Finding the biaxial strain in the (001) plane at which Co2SiGe (P2_1) reaches a target density

For Co2SiGe (P2_1), we look for the biaxial strain in the (001) plane that gives a density of 7.85 g/cm³ within 0.01 g/cm³. Each run is a calculation with SevenNet-0 in SevenNet 0.13.0. Runs are available at -1, -0.5, 0, +0.5 and +1 % and at no other settings.

Starting at +0.5 %, the value comes out as 7.75 g/cm³.

The value obtained so far is too low. Since stretching a crystal usually lowers its density, the next run uses -0.5 %, which gives 7.82 g/cm³.

From the last two runs, a linear estimate gives about -0.93 %. The next run is made at -1 %, the setting closest to it, with the result 7.85 g/cm³.

With this value the target of 7.85 g/cm³ is met within the tolerance, and the search is finished.